Screening crystals that contain cadmium for a required Young's modulus

This search covers 10 crystals that contain cadmium. The goal is a Young's modulus of 113.8 GPa within 3.0 GPa, and candidates are calculated one after another using PET-OMat-S in UPET 0.3.1.

The mean nearest-neighbour distances of the candidates, known from earlier calculations, are as follows:

```
candidate            mean nearest-neighbour distance (Å)
CdSnSeO2 (P4/mmm)                                   2.33
ZnCd2WN4 (Pc)                                       2.01
CdNiSb4 (P2_1/c)                                    2.62
Cs2CdPbBr6 (P4/mmm)                                 3.09
Mg3Mn2CdO6 (Cm)                                     2.04
SrGa2CdPd (P4/nmm)                                  2.77
VCrCd2Pt2 (R3m)                                     2.60
Cd3Cu3SeS5 (Cm)                                     2.36
Ac4CdHgGe2 (R-3m)                                   3.44
Zn3CdSe4 (P-4m2)                                    2.52
```

Among crystals that contain cadmium, a larger mean nearest-neighbour distance has mostly gone with a lower Young's modulus in earlier results, and this guides which candidate to try next.

We start with SrGa2CdPd. It gives 48.7 GPa. The result falls short, so we pick Mg3Mn2CdO6, with a smaller mean nearest-neighbour distance of 2.04 Å. Its result is 90.5 GPa. To bring the value up toward the target, we try a smaller mean nearest-neighbour distance. ZnCd2WN4, at 2.01 Å, gives 113.9 GPa. This is close enough to the target, and the search among the candidates ends here after three runs.